We ask at which biaxial strain in the (001) plane the band gap of Hg2SO4 (P2/c) reaches 2.39 eV, within 0.01 eV, and answer this with r2SCAN+D3(BJ) calculations in VASP 6.6.1. Runs are available at -1.2, 0, +1.2 and +2.4 % and at no other settings.

At 0 %, the starting point, the result is 2.32 eV. That falls short of the target. To find out which way the setting should move, we ran a second calculation at -1.2 %, which gives 2.39 eV. This is close enough to 2.39 eV to satisfy the tolerance, and the search stops at this point.